Which strain along [0001] under uniaxial stress gives HfSiC2 (P3m1) an effective hole mass of 2.12 mₑ, to within 0.08 mₑ? We find out by calculating with PBEsol in Quantum ESPRESSO 7.5. The runs are limited to -2, -1, 0, +1 and +2 %, and nothing in between.

Running first at 0 %, we get 0.90 mₑ.

That is too low, and one run doesn't tell us which way to go, so we try -1 % next, which gives 1.24 mₑ.

The value moves toward the target without reaching it. We step further to -2 % and get 2.10 mₑ.

At -2 % we get 2.10 mₑ, which meets the target of 2.12 mₑ, after three runs in all.